Co2Cu (P-3m1): vary biaxial strain in the (0001) plane until the volume per atom is 10.88 Å³ (tolerance 0.03 Å³). Calculated with PBEsol using VASP 6.6.1. Runs are available only at -2, -1, 0, +1 and +2 %.

The first calculation, at -2 %, gives 10.40 Å³. Value so far is too low. Since stretching a crystal usually gives it more volume, the next setting is 0 %, which gives 10.71 Å³. A line through the last two results gives about +1.1 %. Nearest setting is +1 %, result 10.86 Å³. That meets the tolerance. No further runs needed.